### Tuning the band gap of NaLi2F3 (P2/m) by biaxial strain in the (010) plane

We look for the biaxial strain in the (010) plane that brings the band gap of NaLi2F3 (P2/m) to 7.548 eV, within 0.010 eV, calculating each setting with PBEsol in VASP 6.6.1. The settings available for the runs are -1, -0.5, 0, +0.5 and +1 %, and no others.

At −1 %, the first result is 7.576 eV. The value from the first run, made at the extreme setting, is too high. With only one direction left, we take −0.5 % next. The result is 7.545 eV.

This meets the target of 7.548 eV within the tolerance. The search is complete. The runs, interpolated, would give exactly 7.548 eV at about −0.548 %.